Calculations with PBE+D3(BJ) in GPAW 26.7.0 were run to find the biaxial strain in the (0001) plane that brought the density of TaWS4 (P-6m2) to 7.65 g/cm³ within 0.01 g/cm³. The calculations could be set up at -1, -0.5, 0, +0.5 and +1 % and at no other settings.

A first calculation at 0 % returned 7.55 g/cm³. Because stretching a crystal usually lowers its density, and because the value so far was too low, the search continued with −0.5 %. This run gave 7.61 g/cm³. A straight line through the last two runs reached the target at about −0.83 %. The nearest available setting was −1 %, which gave 7.67 g/cm³. The search ended without a match. −1 % and −0.5 % were adjacent settings whose results bracketed 7.65 g/cm³, yet both fell outside the tolerance. −1 % came closest at 7.67 g/cm³, and a straight line between the two results reached the target at roughly −0.83 %.